### Finding the biaxial strain in the (0001) plane that gives GeSnSeS3 (P3m1) the wanted volume per atom

For GeSnSeS3 (P3m1), I'm looking for the biaxial strain in the (0001) plane that gives a volume per atom of 20.54 Å³ ± 0.05 Å³, using LDA in SIESTA. Calculations were possible at -4.5, -3, -1.5 and 0 %, and at no other settings.

Starting point 0 %, result 21.11 Å³. The value so far is too high. Since stretching a crystal usually gives it more volume, the next run goes to -1.5 %, which gives 20.85 Å³. A straight line through the last two runs reaches the target at about -3.3 %. The nearest available setting is -3 %, which gives 20.55 Å³. Good enough. The search ends here, after three runs in total.